This entry records a search among 9 crystals of three elements for one with a minimum direct gap of 2.2 eV, to within 0.1 eV. Candidates are calculated one after another using PBEsol in VASP. The mean nearest-neighbour distance of each candidate is known from earlier calculations and is listed below.

\begin{tabular}{lrr}
\hline
candidate & structure & mean nearest-neighbour distance (Å) \\
\hline
Al3Ga2Sb5 & Imm2 & 2.66 \\
Hf3SnO8 & Immm & 2.07 \\
Rb2PtSe2 & Immm & 2.87 \\
Lu2MgS4 & I-42d & 2.58 \\
Y3Au3Sb4 & I-43d & 2.83 \\
Y2AlN3 & I4/mmm & 2.12 \\
KClO4 & I4\_1/a & 1.69 \\
ZrSi5N8 & F-43m & 1.86 \\
CaPdF6 & R-3 & 1.96 \\
\hline
\end{tabular}

The choice is guided by a trend seen in earlier results for crystals of three elements: where the mean nearest-neighbour distance is larger, the minimum direct gap is mostly smaller.

First, ZrSi5N8 was calculated, giving 3.4 eV.

As the value is too high, the search moved to a larger mean nearest-neighbour distance, choosing Y2AlN3 (2.12 Å). The calculation gave 0.5 eV.

A linear estimate from the last two results placed the target at a mean nearest-neighbour distance of about 1.97 Å. The nearest candidate left was CaPdF6 (1.96 Å), which gave 2.1 eV.

The result matches the target of 2.2 eV, so this is the crystal that was looked for. The search took three runs.